We want the volume per atom of MgSnN2 (R3m) to equal 14.472 Å³, within 0.030 Å³. The setting we vary is the biaxial strain in the (11-20) plane. Each run is a PBEsol calculation in VASP. Keep in mind that only a few settings are available. They are 0, +1, +2 and +3 %.

First we try 0 %. We obtain 14.066 Å³. The current value is too low. Here the physics helps, since stretching a crystal usually gives it more volume. The next setting is therefore +1 %. It gives 14.259 Å³. Draw a straight line through the last two runs. It reaches the target at about +2.1 %. The nearest available setting is +2 %, which gives 14.463 Å³. This is within the tolerance. So the search stops here.

The next table repeats each run from the steps above. The rows follow the order of the runs.

| strain (%) | volume per atom (Å³) |
|---|---|
| 0 | 14.066 |
| 1 | 14.259 |
| 2 | 14.463 |